The question is at which pressure the band gap of Al3AsP2 (P3m1) reaches 2.502 eV, within 0.005 eV. Calculations with B3PW91 in PySCF answer it. The structures used here come from an earlier relaxation with PBEsol. Runs are available only at 0, 1, 2 and 4 GPa.

The search starts at 0 GPa. The result is 2.528 eV.

The starting setting was the most extreme one available. Its value exceeded the target. Settings on the far side do not exist, so the search moved the other way. With 2 GPa, the value is 2.478 eV.

A straight line through the last two results meets the target near 1.0 GPa. The run at 1 GPa gives 2.503 eV.

No further runs are needed. The tolerance is met.